Share of Si replaced by Sn and the longitudinal speed of sound of Si3Ge7 (Imm2)

We search for the share of Si replaced by Sn that brings the longitudinal speed of sound of Si3Ge7 (Imm2) to 5.492 km/s within 0.060 km/s, using PET-OMat-S in UPET. The setup permits calculations at 0, 33.3, 66.7 and 100 % and at no other settings.

At 33.3 %, the first run yields 4.913 km/s. That lies below the target. One run cannot show which way to move, so the next run goes to 0 % and gives 5.470 km/s. That result meets the tolerance, and the search ends after two runs.